This entry looks for a minimum direct gap of 12.0 eV, to within 0.4 eV, among 13 crystals of two elements, calculating one candidate at a time with DD-r2SCANH in VASP 6.6.1. Relaxation of the structures was done separately, with HSE06+D3, ahead of these runs. For guidance, the table gives the known mean atomic mass of every candidate.

| candidate | mean atomic mass (u) |
|---|---|
| MoS2 (R3m) | 53.36 |
| MoSe2 (P6_3/mmc) | 84.63 |
| Se2C (Pnma) | 56.65 |
| Te2C (Pnma) | 89.07 |
| CS2 (Pnma) | 25.38 |
| Te2C (rutile) | 89.07 |
| Te2C (Pa-3) | 89.07 |
| CO2 (Pnma) | 14.67 |
| CS2 (P4_2/mnm) | 25.38 |
| SnS2 (P6_3mc) | 60.94 |
| CO2 (Pbcn) | 14.67 |
| CS2 (Cmce) | 25.38 |
| HgI (I4/mmm) | 163.75 |

Among crystals of two elements, a higher mean atomic mass has mostly gone with a smaller minimum direct gap in earlier results, so the choice is made with that in mind.

Te2C (rutile) is calculated first and gives 2.5 eV.

Too low. Next is CO2 (Pnma), which has a lower mean atomic mass (14.67 u), giving 12.1 eV.

Close enough to 12.0 eV. This crystal is the one, found after two runs.